The density of CaCO3 (Pnma) as a function of share of Ca replaced by Cd: work so far

At which share of Ca replaced by Cd does CaCO3 (Pnma) reach a density of 4.67 g/cm³, within 0.10 g/cm³? We settle this with PBE calculations done in VASP 6.6.1. We can run the calculation at 0, 25, 50, 75 and 100 %, but not at settings between these values.

At 75 %, the starting point, the result is 4.08 g/cm³. The value is below the target. With only one point we cannot yet see the direction, so the next run was at 50 %, giving 3.57 g/cm³.

The direction was wrong. On the other side, at 100 %, the result is 4.61 g/cm³. That result falls inside the tolerance, and the search ends after three runs.